**How to search crystals that contain tungsten for a target volume per atom**

Among 10 crystals that contain tungsten, we look for one whose volume per atom comes to 19.6 Å³, allowing 0.3 Å³ either way. We calculate the volume per atom with PBE in GPAW 26.7.0, one crystal at a time. The table below lists the mean atomic mass of each candidate, which is already known:

| candidate | mean atomic mass (u) |
|---|---|
| TaW (Cmme) | 182.4 |
| WSiC2 (Pm) | 59.0 |
| WSn2 (P6_422) | 140.4 |
| W2Si3Ge (P4mm) | 87.4 |
| TiTaAl9W (Fmm2) | 54.6 |
| Na3W5 (R32) | 123.5 |
| Ni2W (I4/mmm) | 100.4 |
| Zr4V4ReW3 (C2/m) | 108.9 |
| TiNbWN3 (Imm2) | 61.1 |
| Al12W (Im-3) | 39.0 |

Earlier results for crystals that contain tungsten show that those with a higher mean atomic mass mostly have a larger volume per atom as well. We can use this to guide our choice among the candidates. First we take Na3W5, for which the volume per atom is 18.8 Å³. Too low, so next comes WSn2 with a higher mean atomic mass of 140.4 u, giving 19.8 Å³. We can stop here: this crystal meets the target of 19.6 Å³.